We search 14 crystals that contain palladium for one with a density of 8.887 g/cm³, within 0.100 g/cm³, computing candidates one by one with PET-MAD-S 1.6 in UPET 0.3.1.

Known values of mean atomic mass for all candidates:

```
candidate,structure,mean atomic mass (u)
La2Ga4Pd3Ir,P4mm,107
TaPdGe,P4/nmm,120
CoPdGe2,Pmn2_1,78
Cu4Pd,P4_2/m,72
CdPd2Pt,C2/m,130
NiPdAs,P-62m,80
LiCdPd2,Heusler,83
HfZnCdPd,Pmmm,116
VPdGe,P4/nmm,77
ZnPdP4,Pc,49
Ag3Pd,P-6m2,108
AuPdPb8,C222,196
Cu3Ag2PdSn2,Pm,94
Pd3PtGe4,Pm,101
```

The choice is guided by earlier results for crystals that contain palladium: where the mean atomic mass is higher, the density is mostly higher as well.

First up is HfZnCdPd: 10.949 g/cm³. Above target, so we choose a lower mean atomic mass. CoPdGe2 (78 u) gives 8.880 g/cm³. Here the search ends, since this is the crystal that was looked for.